The target is a density of 5.580 g/cm³ for CdTe (zinc blende), within 0.009 g/cm³, and the setting to be found is the share of Te replaced by Se. All runs use r2SCAN in VASP 6.6.1. Calculations can be run only at the following settings: 0, 25, 50, 75 and 100 %.

A first run at 100 % gives 5.497 g/cm³. The starting setting sat at the edge of what is available, and the value it produced is too low. That leaves only settings on one side. Running 50 % next gives 5.599 g/cm³. With the target between the results at 50 % and 100 %, the run at 75 % comes next and gives 5.555 g/cm³. Since 50 % and 75 % are adjacent settings and their results enclose 5.580 g/cm³ without meeting the tolerance, no setting satisfies the search. The nearest result, 5.599 g/cm³, belongs to 50 %. Linear interpolation between the two results suggests about 61 % for 5.580 g/cm³.